For CoPdSe2 (R-3m), the Fermi velocity should reach 2.511 ×10⁵ m/s, give or take 0.010 ×10⁵ m/s. The setting varied is the biaxial strain in the (0001) plane, and each run uses PBE in VASP. Runs are available only at the following settings: -2.4, -1.2, 0, +1.2 and +2.4 %.

At 0 %, the starting point, the result is 2.448 ×10⁵ m/s. Since the result lies below the target and one run says nothing about the trend, a second run is made at +1.2 %. It yields 2.404 ×10⁵ m/s.

A linear estimate from the last two runs points to about −1.7 %. The run is made at −1.2 %, the nearest available setting, and yields 2.506 ×10⁵ m/s. The result lies within the tolerance, and the search is finished.

All runs from this section are collected below, in the order in which they were made.

| strain (%) | mean Fermi velocity (×10⁵ m/s) |
|---|---|
| 0 | 2.448 |
| 1.2 | 2.404 |
| −1.2 | 2.506 |